The aim is to find, among 11 films that contain oxygen, a crystal whose electron affinity is within 0.1 eV of 6.1 eV. Each candidate is calculated in turn with LDA in VASP. The calculations use structures previously relaxed with PBE.

Earlier calculations give the following values of band gap for the candidates.

| candidate | crystal structure | film | band gap (eV) |
|---|---|---|---|
| Ge2N2O(010) | Cmc2_1 | 11.7 Å | 1.680 |
| NbVO5(010) | Cm | 3.7 Å | 2.145 |
| ZrSiO4(001) | I4_1/a | 5.3 Å | 4.016 |
| ZrO2(010) | P2_1/c | 7.9 Å | 2.169 |
| ScAlO3(11-20) | R3c | 10.2 Å | 3.789 |
| KAlMo2O8(10-10) | P-3m1 | 9.7 Å | 0.587 |
| BaO2(001) | I4/mmm | 6.9 Å | 2.363 |
| ZnSnO3(0001) | R-3 | 14.3 Å | 1.633 |
| MgSn2O3(010) | P2_1/m | 4.0 Å | 2.347 |
| SiGeO4(010) | Cmmm | 12.4 Å | 2.034 |
| WPbO4(001) | I4_1/a | 12.3 Å | 3.227 |

Earlier results for films that contain oxygen show that those with a larger band gap mostly have a smaller electron affinity, which guides the choice. First, ScAlO3(11-20) is calculated, giving 3.2 eV. The value falls short of the target, so SiGeO4(010), with a smaller band gap of 2.034 eV, comes next and gives 6.1 eV. This crystal matches the target of 6.1 eV within tolerance and is the one sought, found after two runs.